The lattice parameter a of MgSnO2 (P4mm) is to reach 3.836 Å, within 0.002 Å, by choice of the pressure. Runs use PBEsol+D3 in SIESTA 5.4.2. No settings other than 0, 2, 4 and 6 GPa are available for runs.

At 0 GPa the result is 3.873 Å. The current value is too high. It is known that pressure usually shortens the lattice parameters. The next setting is therefore 2 GPa, giving 3.858 Å. A straight line through the last two runs reaches the target at about 4.9 GPa. The nearest available setting, 4 GPa, gives 3.846 Å. Taking the last two runs as a straight line, the target falls at about 5.7 GPa. The closest setting available, 6 GPa, yields 3.836 Å. That is close enough to the target, so the search stops here.